## Finding the share of Si replaced by Sn that gives SiO2 (P6_322) the wanted lattice parameter a

The task here is to find the share of Si replaced by Sn at which SiO2 (P6_322) has a lattice parameter a of 5.5436 Å, allowing 0.0300 Å either way. The calculations use HSE06 in VASP. I can only run the calculation at the following settings: 0, 25, 50, 75 and 100 %.

My first run is at 100 %. The result is 5.7877 Å. At the extreme setting I started from, the result was too high. With just one direction left open, 75 % is next, and it gives 5.5531 Å. With this I have reached 5.5436 Å within the tolerance, after two runs in all.